The net spin moment per atom of 8 crystals that contain samarium is calculated one by one with PBE in FLEUR MaX-R8.1 until one comes to 1.280 μB within 0.090 μB. Before these calculations, all structures had been relaxed with PBEsol.

Earlier calculations give the density of states near the Fermi level of each candidate, listed below.

```
candidate          DOS within 0.2 eV of the Fermi level (states/eV per atom)
LaSm (P4/mmm)                                                           4.17
LaSmSb2Te2 (P4mm)                                                       1.29
SmNi2Si3 (P6/mmm)                                                       1.59
SmCuSn (P6_3mc)                                                         4.12
KSmO2 (P6_3/mmc)                                                        1.30
SmFe2Pb2 (I4/mmm)                                                       2.54
LaSm (R-3m)                                                             4.17
LaSm (CsCl type)                                                        4.87
```

Earlier results for crystals that contain samarium show that those with a higher density of states near the Fermi level mostly have a larger net spin moment per atom. This trend guides the choice of candidates, and it applies only to crystals that contain samarium. Starting with SmCuSn, the calculated net spin moment per atom is 1.841 μB. This is too high, so a crystal with a lower density of states near the Fermi level is next: SmFe2Pb2, with 2.54 states/eV per atom. It gives 2.135 μB. With SmFe2Pb2, the result moved the wrong way despite its density of states near the Fermi level. Other factors play a part, and the search goes on. The next candidate, KSmO2, has a lower density of states near the Fermi level of 1.30 states/eV per atom and gives 1.235 μB. This matches the target of 1.280 μB within the tolerance, so the crystal is the one looked for.